A wanted lattice parameter c for HfO2 (P4_2/nmc), reached by changing the share of Hf replaced by Zr

The lattice parameter c of HfO2 (P4_2/nmc) should reach 5.2770 Å within 0.0030 Å. The share of Hf replaced by Zr is varied to find the point. Method: SevenNet-0, program: SevenNet. Calculations can be done for 0, 25, 50 and 75 % and for no other settings.

Starting point: 25 %. Result: 5.2605 Å.

Below target. With one point the trend is unknown, so 75 % is tried next. Result: 5.2938 Å.

Drawing a straight line through the two latest runs points to about 50 %. So the next run is at 50 %, which gives 5.2787 Å.

This is within the tolerance. The search ends here.